Using PBE in the unnamed plane-wave code, the biaxial strain in the (001) plane was adjusted from run to run to bring the strain normal to the plane of Si2SnC3 (Cm) to 0.437 %, within 0.040 %. The available settings are limited to -1.5, -0.75, +0.75 and +1.5 %.

At +1.5 %, the starting point, the result is -0.437 %. The current value is too low, and a crystal that is stretched in a plane usually gets thinner across it. The search therefore continued with -0.75 %, which produced 0.227 %. From a linear estimate the target should lie at roughly -1.46 %. The run is made at -1.5 %, the closest available setting, and returns 0.462 %. That lies close enough to 0.437 %, and the search stops after three runs.